This search fixes the biaxial strain in the (001) plane for which Mg3Sb2P4 (P-43m) reaches a maximum zone-centre phonon frequency without LO shift of 310.6 cm⁻¹, give or take 0.8 cm⁻¹. Calculations: PBEsol, VASP 6.6.1. The only settings we can calculate are 0, +1.2, +2.4 and +3.6 %.

First run at +1.2 %: 314.2 cm⁻¹. Above target, direction unknown. Second run at +2.4 %: 319.1 cm⁻¹. A straight line through the last two runs reaches the target at about +0.3 %. The nearest available setting is 0 %, and it gives 310.4 cm⁻¹. That is within the tolerance. The search takes three runs in total.